Calculations with PET-OMat-S+D3(BJ) in UPET are used to determine the biaxial strain in the (0001) plane at which the in-plane stress of WMoSe4 (P-6m2) equals 2.4 GPa, within 0.3 GPa. Runs can be performed at -1.6, -0.8, +0.8 and +1.6 %, and at no other setting.

Run 1 is made at -0.8 % and gives -1.8 GPa. It is known that more stretching needs more tensile stress. As the value was too low, the search moved to +1.6 %, and the result was 3.3 GPa. The target lies between the results at -0.8 % and +1.6 %, so the next run is at +0.8 %, between the two. It gives 1.7 GPa. The target of 2.4 GPa falls between the results for +0.8 % and +1.6 %, which are neighbouring settings. Both results miss it by more than the tolerance. The nearest is +0.8 %, which gives 1.7 GPa. On a straight line between the two, the target corresponds to roughly +1.15 %.